One at a time, 11 crystals of space group P-3m1 that contain selenium are calculated with PBE+D3(BJ) in VASP until one gives a density of 8.8 g/cm³ within 0.1 g/cm³.

Below, the candidates are listed with their known mean atomic mass.

| candidate | mean atomic mass (u) |
|---|---|
| MoSeS | 69.0 |
| VPt3Se8 | 105.7 |
| Zr2Hf3Se10 | 100.5 |
| TaMoSe4 | 98.8 |
| PtSeS | 102.0 |
| Ti2TeSe2S | 68.9 |
| HfSnSe4 | 102.2 |
| Ti2VSnSe8 | 74.8 |
| LiTi3Se6 | 62.4 |
| Ti2Pt3Se10 | 98.0 |
| ZrPt4Se10 | 110.8 |

Guided by earlier results for crystals of space group P-3m1 that contain selenium, in which a higher mean atomic mass mostly accompanies a higher density, the search picks candidates accordingly.

The first candidate, Zr2Hf3Se10, gives a density of 6.9 g/cm³.

Next is ZrPt4Se10, whose mean atomic mass of 110.8 u is higher. Its result is 8.8 g/cm³.

The target is met by ZrPt4Se10, with 8.8 g/cm³, after two runs.